Which strain along [110] under uniaxial stress gives FeNi3 (Cu3Au type) the wanted mean nearest-neighbour distance

This search looks for the strain along [110] under uniaxial stress that gives FeNi3 (Cu3Au type) a mean nearest-neighbour distance of 2.47 Å, within 0.01 Å. Each run is a calculation with HSE06 in the unnamed code. Runs were possible at a fixed set of values, namely -3, -2, -1 and 0 %.

We start at 0 %. The result is 2.52 Å. The result is too high. Basic physics says that stretching a crystal usually moves its atoms apart. This makes -2 % the sensible next setting. It returns 2.47 Å. It lies within the tolerance of the target. No further run is needed.